This search looks for the pressure at which the lattice parameter c of Cd5TeSeS3 (Imm2) comes to 29.3504 Å, within 0.0900 Å, using PET-MAD-S 1.6 in UPET 0.3.1. Our setup supports runs at 0, 2, 4, 6 and 8 GPa only.

A first run at 0 GPa returns 30.1682 Å.

The current result is too high, and pressure usually shortens the lattice parameters. The next run therefore uses 2 GPa and yields 29.7481 Å.

The last two runs, joined by a straight line, point to roughly 3.9 GPa. At 4 GPa, the nearest available setting, the result is 29.3499 Å.

That is within the tolerance, which ends the search after three runs.